The aim is to find, among 15 crystals that contain sulfur, one with an effective electron mass of 0.558 mₑ, within 0.030 mₑ. Candidates are calculated one after the other with PBE+D3 in CP2K. Earlier calculations give the band gap of each candidate:

```
candidate	structure	band gap (eV)
NaS	P6_3/mmc	1.21
Zn3CdSeS3	Amm2	1.06
ZnBi2S4	I-42d	1.18
LiSbS2	R-3m	0.98
SO3	R-3c	1.56
Cd3Bi2S2Cl8	C2/m	2.58
As4S3O3	C2	2.07
Zn4TeSe2S	P3m1	0.38
GaInS2	R3m	0.83
Zn2Cd2Te3S	Cm	0.44
CuCSN	R3m	2.11
AlGa2InS6	R3	0.76
CdS	wurtzite	1.11
Bi4TeS5	C2/m	0.67
NaTlSb2S4	C2/m	0.40
```

For crystals that contain sulfur, earlier results link a larger band gap to a larger effective electron mass in most cases. Candidates are chosen with this in mind. First, NaTlSb2S4 is calculated. Result: 0.214 mₑ. Since the value is below the target, the search moves to a larger band gap. Zn3CdSeS3, at 1.06 eV, yields 0.137 mₑ. The result for Zn3CdSeS3 runs against the expected trend. The band gap does not fully determine the outcome. Further candidates follow. Since the value is below the target, the search moves to a larger band gap. As4S3O3, at 2.07 eV, yields 0.612 mₑ. Since the value is above the target, the search moves to a smaller band gap. SO3, at 1.56 eV, yields 0.570 mₑ. The crystal meets the criterion, so no further candidate is needed. Total: four runs.